The question addressed here is at which pressure the density of Zr3Ti5Si8 (Pmm2) reaches 4.816 g/cm³, within 0.010 g/cm³, and calculations with Quantum ESPRESSO at the PBE level are used to answer it. Only the settings 0, 2, 4 and 6 GPa are accessible to the calculations, which restricts the comparison to these points.

Starting at 0 GPa, one obtains 4.741 g/cm³. The result so far was too low, and since pressure raises the density, the next run used 4 GPa, which gave 4.900 g/cm³. A straight line through the last two runs reaches the target at about 1.9 GPa, and the nearest available setting, 2 GPa, gives 4.822 g/cm³. The result is therefore close enough to the target, and the search concluded after three runs.